**Choosing from films that contain phosphorus on the basis of ionisation energy**

This entry seeks a crystal with an ionisation energy of 5.127 eV, within 0.030 eV, among 15 films that contain phosphorus. Each candidate is calculated in turn with PBE, using GPAW 26.7.0. Structural relaxation had been carried out earlier with PBEsol.

The following table gives, for each candidate, the band gap as found in earlier calculations.

```
candidate	crystal structure	film	band gap (eV)
Ga2AsP(11-20)	R3m	7.8 Å	1.1
In2SbP(11-20)	R3m	6.5 Å	0.3
Ta3P3Se2O13(100)	–	10 Å, Se at the surface	0.7
Ga3AsP2(100)	Imm2	7.8 Å	1.2
AlGaSbP(11-20)	P3m1	6.1 Å	0.4
CdGeAsP(11-20)	R3m	10.2 Å	0.1
ZnSnP2(110)	I-42d	7.9 Å	0.7
RbTiPBr2(11-20)	P-6m2	8.4 Å	0.2
Al2GaInP4(11-20)	P3m1	5.9 Å	1.2
GaInAsP(010)	Pm	10.2 Å	1.0
Al5As4P(100)	I-4	17.8 Å	0.4
AlGa5P6(010)	Cm	5.8 Å	0.4
InBP2(11-20)	R3m	7.3 Å	0.6
Ga2InP3(010)	Imm2	17.7 Å	0.9
Al3In3SbAs3P2(10-10)	P31m	6.2 Å	0.9
```

Earlier results for films that contain phosphorus show that those with a larger band gap mostly have a higher ionisation energy. This guides the choice of candidate.

1. For RbTiPBr2(11-20), the first candidate, the ionisation energy comes out at 4.150 eV.
2. The result falls short of the target. The next candidate is therefore Ga3AsP2(100), whose band gap is larger at 1.2 eV, and it yields 5.234 eV.
3. From the last two results, a linear estimate suggests a band gap of about 1.1 eV. The remaining candidate nearest to this is Ga2AsP(11-20) (1.1 eV), giving 5.155 eV.

The result falls within the tolerance of the target, so this is the crystal being sought.